## Finding the right pressure for a chosen band gap in MgO (rock salt)

We want the pressure at which MgO (rock salt) has a band gap of 7.610 eV, to within 0.020 eV, and we find it with G0W0@PBE calculations in ABINIT 10.8.3. The structures themselves were not relaxed in these calculations. That step had been done earlier with r2SCAN. The possible settings are 0, 1.5, 3, 4.5 and 6 GPa. Runs at other values are not an option.

We start at 0 GPa and get 7.346 eV. The opening run sat at one end of the range of settings, and its value was too low. With only one direction left to explore, we move to 1.5 GPa, which produces 7.447 eV.

On a straight line through the last two points, the target sits at about 3.9 GPa. The closest setting available is 4.5 GPa, with a result of 7.654 eV. With the target caught between 1.5 GPa and 4.5 GPa, 3 GPa is the natural next step. It gives 7.550 eV. No setting hits the target. The target of 7.610 eV lies between the results for 3 GPa and 4.5 GPa, two neighbouring settings, yet neither comes within the tolerance. The closest is 4.5 GPa, at 7.654 eV. A straight line between the two results would reach the target at about 3.9 GPa.